Screening films that contain carbon for a set minimum direct gap

We search 8 films that contain carbon for a minimum direct gap of 3.65 eV, allowing 0.10 eV either way. One candidate at a time, the minimum direct gap is calculated with LDA in GPAW 26.7.0.

Here are the values of mean nearest-neighbour distance for the candidates, known from earlier calculations.

| candidate | crystal structure | film | mean nearest-neighbour distance (Å) |
|---|---|---|---|
| Si3Ge2C(11-20) | P3m1 | 3.6 Å | 2.0661 |
| Si2GeC(11-20) | P3m1 | 3.4 Å | 1.9742 |
| Si2Ge5C(11-20) | P3m1 | 3.8 Å | 2.1436 |
| GeSn2C(11-20) | R3m | 3.9 Å | 2.1899 |
| Si2Ge2SnC(100) | Imm2 | 3.8 Å | 2.0268 |
| Y3C2Br(11-20) | P-3m1 | 7.2 Å | 2.3619 |
| BaCO3(001) | Pnma | 4.4 Å | 1.5464 |
| NaCNO(11-20) | R3m | 5.2 Å | 1.4580 |

We can use what earlier results tell us about films that contain carbon. In these, the ones with a larger mean nearest-neighbour distance mostly have a smaller minimum direct gap, and this steers the search. The first candidate is GeSn2C(11-20), and its minimum direct gap comes out at 0.60 eV. That is too low, so next we take a crystal with a smaller mean nearest-neighbour distance: BaCO3(001), whose mean nearest-neighbour distance is 1.5464 Å. It gives 3.70 eV. This is the crystal that meets the target, found after two runs.